Which of the crystals of the WC type has the wanted density

The target is a density of 2.8 g/cm³, with a tolerance of 0.4 g/cm³. The candidates are 10 crystals of the WC type. The density comes from PBE calculations in VASP, one crystal at a time. Known values of mean atomic mass for the candidates:

```
candidate  mean atomic mass (u)
MgSe                         52
KI                           83
NaLa                         81
MgO                          20
BeSb                         65
TbW                         171
WBi                         196
MgS                          28
HfC                          95
NbW                         138
```

Within crystals of the WC type, the density is mostly higher where the mean atomic mass is higher. Earlier results show this trend. It guides which candidate comes next.

The first run is for BeSb. Its density is 5.5 g/cm³.

Above the target. The search turns to MgS, whose mean atomic mass is 28 u, a lower value. Its result is 2.5 g/cm³.

This crystal is the one sought. The search ends.